The question is at which strain along [001] under uniaxial stress the volume per atom of SrSi2 (I4_1/amd) reaches 22.63 Å³, within 0.03 Å³. We answer it with r2SCAN calculations in VASP. The set of possible runs is limited to -2.4, -1.2, 0, +1.2 and +2.4 %.

So first we try 0 %. That gives 22.77 Å³. The current value is too high. It is known that stretching a crystal usually gives it more volume. Following that, the next setting is −2.4 %, with a result of 22.52 Å³. Using a straight line through the two latest runs, we'd expect the target at about −1.3 %. We run the nearest setting, −1.2 %, and get 22.64 Å³. So the result falls within the tolerance, and the search is finished after three runs.